**CaBr2 (rutile): density controlled by pressure**

For CaBr2 (rutile), the pressure is sought at which the density equals 3.32 g/cm³ within 0.02 g/cm³. All runs use MACE-MPA-0 in MACE 0.3.16. Of all possible settings, only 0, 1, 2 and 3 GPa are covered by calculations.

The search begins at 0 GPa, with a result of 3.19 g/cm³. It is known that pressure raises the density. With the current value too low, the next run uses 1 GPa and yields 3.32 g/cm³. With that, the result lies within the tolerance, and the search stops after two runs.